## Which biaxial strain in the (100) plane brings W4Se5S3 (Cm) to the target mean nearest-neighbour distance?

This part looks for the biaxial strain in the (100) plane that gives W4Se5S3 (Cm) a mean nearest-neighbour distance of 2.4708 Å, within 0.0009 Å. All runs use PBE+D3(BJ) in VASP 6.6.1. We can only run the calculation at -1.5, -0.75, 0, +0.75 and +1.5 %.

The starting point is 0 %, with a result of 2.4615 Å.
So far the result is too low. We know that stretching a crystal usually moves its atoms apart, and that points the search toward +1.5 %. The run with +1.5 % gave 2.4710 Å.
This is close enough to the target of 2.4708 Å, and the search ends after two runs.